Step by step: choosing the strain along [001] under uniaxial stress for a wanted band gap in NaMgAs (P4/nmm)

Here we want to know what strain along [001] under uniaxial stress brings the band gap of NaMgAs (P4/nmm) to 2.629 eV, within a tolerance of 0.007 eV. Each step is a calculation with GLLB-SC using GPAW 26.7.0. The structures used here were relaxed beforehand with a different method, PBE. In this tutorial, the only settings we can run are -1.5, -0.75, 0, +0.75 and +1.5 %.

The first calculation, at 0 %, gives 2.610 eV. The value is too low. To learn which way to move, we need a second point, so we run at +1.5 % and get 2.531 eV.

Wrong direction this time, so we go to the other side, to −0.75 %. The result is 2.646 eV. At the end we have to accept that no setting fits. The target, 2.629 eV, falls between the results for the neighbouring settings −0.75 % and 0 %, and neither is within the tolerance. Closest is −0.75 %, at 2.646 eV. If we join the two results with a straight line, it crosses the target at about −0.40 %.